## Finding the pressure that gives GaB7N8 (Imm2) a target density

We want to find the pressure at which GaB7N8 (Imm2) has a density of 2.87 g/cm³, to within 0.01 g/cm³, using PET-OMAD-S+D3(BJ) in UPET 0.3.1. The calculations can only be carried out at 0, 0.5, 1 and 1.5 GPa, so the answer has to come from among these settings.

The first run, at 0 GPa, gives 2.73 g/cm³.

Our current value is too low. Physics points the way here: pressure raises the density. Following that, we moved to 1 GPa and obtained 2.82 g/cm³.

A linear estimate based on the last two runs suggests about 1.56 GPa, so the next run is at 1.5 GPa, which comes out at 2.87 g/cm³.

The result is within the tolerance, which completes the search after three runs.

Here is the full list of runs from this page, kept in the order we ran them.

| pressure (GPa) | density (g/cm³) |
|---|---|
| 0 | 2.73 |
| 1 | 2.82 |
| 1.5 | 2.87 |